For Ta8Nb2C5 (C2/m), we are looking for the strain along [100] under uniaxial stress that gives a density of 13.202 g/cm³ within 0.010 g/cm³. Each run is a PET-OMat-S calculation in UPET 0.3.1. For now, the set of settings we can run is limited to 0, +1.5, +3 and +4.5 %.

First up is the run at 0 %, which gives 13.380 g/cm³. So far the result is too high. Since stretching a crystal usually lowers its density, we moved to +1.5 % next, and that gave 13.285 g/cm³. The linear estimate from the two most recent runs is about +2.8 %, so we went to the nearest available setting, +3 %. That gives 13.208 g/cm³. We are now within the tolerance of the target, so no further runs are needed. In total the search took three runs.